One at a time, 9 crystals that contain tin are calculated with MACE-MPA-0 in MACE 0.3.16 until one shows an elastic constant C12 of 32.5 GPa, within 4.0 GPa.

Earlier calculations provide the volume per atom for every candidate, as collected in the following table.

| candidate | volume per atom (Å³) |
|---|---|
| Hf3Sn3N8 (R-3m) | 13.514 |
| CuAuSn2 (P-3m1) | 21.634 |
| Ba3Hf2SnO9 (P-3m1) | 14.763 |
| Co4GeSn (P-6m2) | 12.709 |
| Sn3Te2S (I4/mmm) | 30.210 |
| CdSnPb4Te6 (P-3m1) | 33.773 |
| Mg2Zn2SnO5 (R3m) | 13.505 |
| SrAu2SnO4 (P-3m1) | 17.749 |
| TaSn2BiO6 (R-3) | 15.647 |

The choice is guided by earlier results for crystals that contain tin: in these, a larger volume per atom mostly comes with a lower elastic constant C12.

First comes CuAuSn2, with an elastic constant C12 of 66.4 GPa. That is too high, so a crystal with a larger volume per atom comes next: Sn3Te2S, whose volume per atom is 30.210 Å³. It gives 42.4 GPa. Linear estimation from the last two results suggests a volume per atom of about 33.748 Å³. Nearest among those left is CdSnPb4Te6, with 33.773 Å³, which gives 30.1 GPa. The crystal thus meets the target within the tolerance, and the search ended.